To find a crystal among 10 crystals of three elements with a minimum direct gap of 1.61 eV (within 0.10 eV), I calculated candidates one at a time using PBE+D4 in CP2K. Before these runs, all structures were relaxed with PBE.

Each candidate's mean atomic mass is already available and listed here.

```
candidate,structure,mean atomic mass (u)
Hg3Cl2O2,P2_1/c,101
BiSbO4,Cmmm,66
Al2GaN3,Cm,28
Al3As2P,Imm2,44
GaAlN2,P3m1,31
Ga3As2P,Imm2,65
Al2InP3,P3m1,44
CaCO3,Pnma,20
InCu7O4,C2/m,52
AlInO3,R-3c,38
```

The choice is guided by a trend seen in earlier results for crystals of three elements: a higher mean atomic mass mostly goes with a smaller minimum direct gap.

First up is AlInO3, which gives 1.97 eV. Too high. Moving to a higher mean atomic mass, the next candidate is Al3As2P at 44 u, giving 1.64 eV. Close enough: this is the crystal that was wanted.